The task is to find, among 13 crystals that contain cadmium, a crystal with a band gap of 3.04 eV within 0.10 eV. We use G0W0@PBE in VASP and treat the candidates one by one. The geometries rest on PBEsol, with which we relax each crystal before the calculations reported here.

For every candidate the mean atomic mass is already known. The table gives it.

\begin{tabular}{lrr}
\hline
candidate & structure & mean atomic mass (u) \\
\hline
Mg2CdN2 & P-3m1 & 38 \\
ZnCdGe2O6 & R3 & 42 \\
BaCdPF & P4/nmm & 75 \\
CdTe & P6\_422 & 120 \\
CdZnS2 & P6\_3mc & 60 \\
ZnCdSi2O6 & R3 & 33 \\
HfCd2SiO6 & Cm & 53 \\
MgCdTe2 & P3m1 & 98 \\
Mg2CdHg3O6 & C2/m & 72 \\
Cd2SeS & R3m & 84 \\
NaInCd2Se4 & I-42m & 85 \\
CdTe & P6\_222 & 120 \\
TiCdAsP & R3m & 67 \\
\hline
\end{tabular}

The choice of the next candidate follows a trend seen in earlier results for crystals that contain cadmium: a higher mean atomic mass mostly comes with a smaller band gap.

We begin with NaInCd2Se4, which gives 1.90 eV. Since the result falls short of the target, the next candidate has a lower mean atomic mass. We take CdZnS2 (60 u) and find 2.31 eV. The value lies below the target. We therefore choose ZnCdGe2O6, with a lower mean atomic mass of 42 u, and obtain 3.56 eV. A straight line through the last two results puts the target at a mean atomic mass of about 49 u. Among the remaining candidates, HfCd2SiO6 comes nearest (53 u), and it gives 3.28 eV. This search does not reach its target of 3.04 eV. After four runs, the results and the guiding rule confine the mean atomic mass of the wanted crystal to values between 53 u and 60 u, a range that no untried candidate occupies. The value nearest to it is 3.28 eV, obtained for HfCd2SiO6.